## Share of Li replaced by Na required for a given maximum zone-centre vibration frequency of Li2O (antifluorite)

This memo describes a search for the share of Li replaced by Na at which Li2O (antifluorite) has a maximum zone-centre vibration frequency of 727.1 cm⁻¹, with a tolerance of 20.0 cm⁻¹. The calculations use PBEsol in VASP 6.6.1. Calculations are available only at the following settings: 0, 37.5, 62.5, 75 and 100 %.

The first run, at 75 %, gives 400.3 cm⁻¹. The result lies below the target. To establish the direction, a second run is carried out at 100 %, which yields 350.8 cm⁻¹. As the last step went the wrong way, the next setting, 62.5 %, is chosen on the other side. It gives 439.9 cm⁻¹.

The change was in the correct direction but insufficient, so the search continues further to 37.5 %, where the value is 543.6 cm⁻¹. As the last step was in the right direction but too small, the setting is advanced to 0 %. The result is 728.6 cm⁻¹. The result agrees with the target of 727.1 cm⁻¹ within the tolerance, so no further runs are needed.